The task is to find, among 13 point defects in crystals that contain molybdenum, a crystal with a substitution energy of 3.727 eV. The tolerance is 0.100 eV. The calculations use rev-vdW-DF2 in Quantum ESPRESSO 7.5, one candidate at a time. Earlier calculations give the change in volume per atom of each candidate. The table lists them.

```
candidate   crystal structure                      defect  change in volume (%)
MoTe2                P6_3/mmc  Cl-doped, cell of 24 atoms                −1.406
W2Mo2Te3S5               P3m1  As-doped, cell of 36 atoms                −0.912
TiMoTe4                 P-6m2   I-doped, cell of 24 atoms                 0.218
WMoTe3S                 P-3m1  Sb-doped, cell of 36 atoms                −0.560
Mo4Se7S                    Pm  Cl-doped, cell of 24 atoms                −0.888
NbWMo2Se8                Pmm2  As-doped, cell of 24 atoms                −0.218
WMoTe4                  P-6m2   I-doped, cell of 24 atoms                −0.289
TiMoTe2S2               P-6m2  In-doped, cell of 24 atoms                 4.374
Mo2Te2SeS                P3m1  Bi-doped, cell of 24 atoms                 4.879
Mo4Te5S3                 P3m1  Se-doped, cell of 36 atoms                −0.858
MoTeSe                 P6_3mc  Bi-doped, cell of 24 atoms                −0.523
Mo4Te3SeS4               P3m1  Sb-doped, cell of 36 atoms                −0.633
TaMoS4                  P-6m2  Te-doped, cell of 24 atoms                 3.477
```

Earlier results for point defects in crystals that contain molybdenum help here. In them, change in volume per atom and substitution energy mostly increase together. The choice of candidate follows from this.

The search begins with As-doped W2Mo2Te3S5, which gives 0.321 eV. The result is too low. The search moves to a larger change in volume per atom. The next candidate is Bi-doped Mo2Te2SeS, at 4.879 %. It yields 3.699 eV. The value meets the target of 3.727 eV. The search ends with this crystal.